Here we go through 13 crystals of four elements, calculating the maximum zone-centre phonon frequency without LO shift of one at a time with SevenNet-l3i5 in SevenNet, until one reaches 293.8 cm⁻¹ within 20.0 cm⁻¹. The table below lists the bulk modulus of each candidate, taken from earlier calculations.

```
candidate    structure  bulk modulus (GPa)
Al8Ni5Cu2Ir       Cmmm              156.52
Sc2AlIn3N6          Pm              178.02
Sr6SiGeO2       P4/mmm               38.72
Ba3HfNb2O9      P4/mmm              162.10
W2SiGeO8          Cmm2              226.75
Zn2GaAgS4       Pmn2_1               63.71
Na2TaNbO6         P4/m              129.04
TaAlPb2O6         Amm2              171.04
PtSn3Se2S6          C2               34.42
LaLuSO2           P3m1               44.44
ScGaInN3          P3m1              184.77
NaLiY2S4            Cm               45.98
Sr2TaRuO6         C2/m              171.25
```

The choice is guided by a trend seen in earlier results for crystals of four elements: a higher bulk modulus mostly means a higher maximum zone-centre phonon frequency without LO shift.

1. We start with Sr2TaRuO6, which gives 799.0 cm⁻¹.
2. Since the value is too high, we move to PtSn3Se2S6, which has a lower bulk modulus (34.42 GPa). The result is 303.8 cm⁻¹.

This crystal is the one we were looking for.